The target was a shear modulus of 62.69 GPa, within 5.00 GPa, and the candidates were 13 crystals that contain carbon. I calculated them one at a time with PET-OMAD-S in UPET 0.3.1. Values of formation energy for all candidates were available from earlier calculations, as follows:

| candidate | structure | formation energy (eV/atom) |
|---|---|---|
| Y6GaPbBC | P4mm | −0.4816 |
| Ge2C | Fd-3m | 0.8210 |
| ZrVWC2 | R3m | −0.4385 |
| HfNb3C4 | P-43m | −0.0531 |
| Zr5CN4 | C2/m | −1.7980 |
| ZrTa3Si4C8 | I-4m2 | 0.1001 |
| ZrTiC2 | Pmmn | −0.8683 |
| TaSi5C6 | P3m1 | −0.1346 |
| TaSiC2 | R3m | 0.0649 |
| Nb3CN2 | P6_322 | −1.1130 |
| NbGaGeC | R3m | 0.2850 |
| Si2Ge2SnC | I-4m2 | 0.3565 |
| HfNbSiC | R3m | −0.6691 |

In earlier results for crystals that contain carbon, the shear modulus was mostly lower when the formation energy was higher, which I used to pick the next candidate.

The search began with Si2Ge2SnC, for which I got 31.16 GPa. Since the value was too low, I went for TaSi5C6, with a lower formation energy of −0.1346 eV/atom. It came out at 98.46 GPa. A linear estimate from the previous two results put the target at a formation energy near 0.1264 eV/atom. Next was ZrTa3Si4C8, whose formation energy of 0.1001 eV/atom was the closest left, and it came out at 63.75 GPa. That matched the target of 62.69 GPa within the tolerance, which made this crystal the answer.